**Finding the strain along [100] under uniaxial stress that sets the transverse strain of TiNb3Ru4 (Cmmm)**

Question: at which strain along [100] under uniaxial stress does the transverse strain of TiNb3Ru4 (Cmmm) reach −0.33 %, within 0.08 %? We answer this with PBE calculations in Quantum ESPRESSO. Runs can be done at -2, -1, +1 and +2 % and nowhere else. Any answer has to come from one of these settings.

We start at +2 %. The result is −0.68 %. The search stands at a value that is too low. It is known that a crystal that is stretched in one direction usually shrinks across it. Following that, the next setting is +1 %. It gives −0.35 %. This matches −0.33 % within the tolerance. No further runs are needed.